**Finding the biaxial strain in the (010) plane that gives InSe (C2/m) a chosen band gap**

This section searches for the biaxial strain in the (010) plane that brings the band gap of InSe (C2/m) to 0.34 eV, to within 0.01 eV, using LDA calculations in FLEUR. The calculations start from structures that had been relaxed beforehand with PBE+D3(BJ). Calculations can be run only at the settings 0, +0.75, +1.5 and +2.25 %, so the answer has to be taken from among these values.

At 0 %, the first run yields 0.41 eV. The search began at the edge of the available settings, where the result came out too high. This leaves one direction open, and the run with +0.75 % gives 0.38 eV. A straight line through the last two runs reaches the target at about +1.75 %. The nearest available setting is +1.5 %, which gives 0.34 eV. This meets the target of 0.34 eV within the tolerance, and no further runs are needed.